## Which of the crystals that contain aluminium has the wanted formation energy

I was looking for one among 15 crystals that contain aluminium with a formation energy of -0.53 eV/atom, to within 0.05 eV/atom. Each candidate was calculated in turn in VASP using PBEsol.

The table below lists the mean nearest-neighbour distance of each candidate, taken from earlier calculations.

\begin{tabular}{lr}
\hline
candidate & mean nearest-neighbour distance (Å) \\
\hline
SrAlInO4 (R3m) & 2.024 \\
InAlSb2 (F-43m) & 2.715 \\
Al2AsN (F-43m) & 2.085 \\
VAl2Ge (P4/mmm) & 2.707 \\
AlInBiAs (Pmm2) & 2.611 \\
Ti3Nb3Al2C4 (P-3m1) & 2.248 \\
AlSbAs2 (P-4m2) & 2.546 \\
Al4GaAs2P3 (P1) & 2.385 \\
AlCo2Pt (Pmmm) & 2.506 \\
Al2In2As3P (Pmm2) & 2.469 \\
Sr6AlInN6 (P-6) & 2.229 \\
Al6O (R-3m) & 2.122 \\
ScAl4Ga3N8 (Pm) & 1.913 \\
ScAl2SiNO (R-3m) & 2.078 \\
NbAlCN (P4/mmm) & 2.149 \\
\hline
\end{tabular}

Among crystals that contain aluminium, earlier results showed mean nearest-neighbour distance and formation energy mostly rising together: a larger mean nearest-neighbour distance usually meant a higher formation energy. This guided the choice.

My first pick was Al6O, with a result of -0.41 eV/atom. The result was above the target, so the next candidate needed a smaller mean nearest-neighbour distance. I chose ScAl2SiNO (2.078 Å), which gave -1.38 eV/atom. The result was below the target, so the next candidate needed a larger mean nearest-neighbour distance. I chose Al2AsN (2.085 Å), which gave -0.53 eV/atom. With this crystal inside the tolerance, the search was complete after three runs.